# Finding a crystal with a given cohesive energy among crystals of two elements

Our goal is a crystal with a cohesive energy of 5.836 eV/atom, allowing 0.100 eV/atom either way. There are 12 crystals of two elements to choose from, and each calculation, done with r2SCAN in VASP 6.6.1, covers one of them. Here is the mean nearest-neighbour distance of each candidate, taken from earlier calculations.

```
candidate         mean nearest-neighbour distance (Å)
SnSe2 (I-42d)                                  2.5483
AlN (R3m)                                      1.8888
CaF2 (fluorite)                                2.3605
CaF2 (rutile)                                  2.2504
SrO (P6_3/mmc)                                 2.4708
Al2O3 (R-3c)                                   1.8554
CN (Pnnm)                                      1.4285
GaN (rock salt)                                2.1120
MgTe (NiAs type)                               2.9722
AlSb (wurtzite)                                2.6748
SiO2 (rutile)                                  1.7619
MgO (wurtzite)                                 1.9683
```

Among crystals of two elements, a larger mean nearest-neighbour distance has mostly gone with a lower cohesive energy in earlier results, which tells us where to look. Our first calculation is for CaF2 (fluorite), and it gives a cohesive energy of 5.511 eV/atom. This is too low, so a crystal with a smaller mean nearest-neighbour distance is chosen next: CaF2 (rutile), with a mean nearest-neighbour distance of 2.2504 Å. It gives 5.429 eV/atom. The result for CaF2 (rutile) moved away from the target, against the rule of thumb. So the mean nearest-neighbour distance is not all that counts here. Being below the target, the result points to a smaller mean nearest-neighbour distance. For GaN (mean nearest-neighbour distance 2.1120 Å), the calculation gave 3.967 eV/atom. This time the rule of thumb failed: GaN took us further from the target. The mean nearest-neighbour distance alone does not decide the outcome. Since the result is too low, CN comes next. Its mean nearest-neighbour distance of 1.4285 Å is smaller. The calculation gives 5.798 eV/atom. So this crystal is the one we were looking for.